The task is to find, among 10 films with (110) faces, a crystal with an ionisation energy of 5.702 eV, to within 0.100 eV. Each candidate is calculated separately with PBEsol in Quantum ESPRESSO.

Earlier calculations provide a useful starting point. The table lists the band gap of every candidate.

```
candidate     crystal structure                     film  band gap (eV)
SrSnS2(110)                   –   8 Å, Sn at the surface            1.0
SrCaPCl(110)             P4/mmm                   15.2 Å            0.5
TiC(110)            zinc blende                    6.7 Å            0.3
YScInN3(110)               I4mm                    4.7 Å            0.6
Y2Si2O7(110)               C2/m                    5.4 Å            3.8
Mg3ClF5(110)                  –  10 Å, Cl at the surface            2.8
ZnSe(110)           zinc blende                    4.0 Å            2.4
Rb2ICl(110)              P4/mmm                    5.8 Å            3.8
Ga2SbAs(110)                  –   8 Å, Sb at the surface            0.4
CdO(110)                      –   9 Å, Cd at the surface            0.5
```

Among films with (110) faces, a larger band gap has mostly gone with a higher ionisation energy in earlier results. This helps us decide which candidate to try.

We begin with Ga2SbAs(110). Its ionisation energy comes out as 4.412 eV.

We are below the target, so the next crystal should have a larger band gap. Mg3ClF5(110) fits, with 2.8 eV, and gives 6.454 eV.

We are above the target, so the next crystal should have a smaller band gap. ZnSe(110) fits, with 2.4 eV, and gives 5.786 eV.

The result lies within the tolerance, so we have found the crystal we wanted after three runs.